# Volume per atom among crystals of space group I4_1/amd

Among 11 crystals of space group I4_1/amd, one is sought whose volume per atom equals 8.871 Å³, to within 0.500 Å³. Candidates are calculated one after another with CHGNet 0.3.0, using the chgnet package. For all candidates, the mean atomic mass is available beforehand and appears in the table that follows.

| candidate | mean atomic mass (u) |
|---|---|
| SiGeO4 | 27.5 |
| ZrO2 | 41.1 |
| CrB | 31.4 |
| LiTiO2 | 21.7 |
| Mo2N | 68.6 |
| CeO2 | 57.4 |
| SnSiO4 | 35.1 |
| HfO2 | 70.2 |
| TiAl | 37.4 |
| Sn | 118.7 |
| CaSi2 | 32.1 |

Among crystals of space group I4_1/amd, previous calculations indicate that a higher mean atomic mass generally accompanies a larger volume per atom. The search is directed accordingly. For CaSi2, the first candidate, the volume per atom is found to be 20.825 Å³. Because this value is above the target, the next calculation concerns LiTiO2, whose mean atomic mass is lower, at 21.7 u. It returns 8.919 Å³. With this value the search is complete, as this crystal meets the requirement.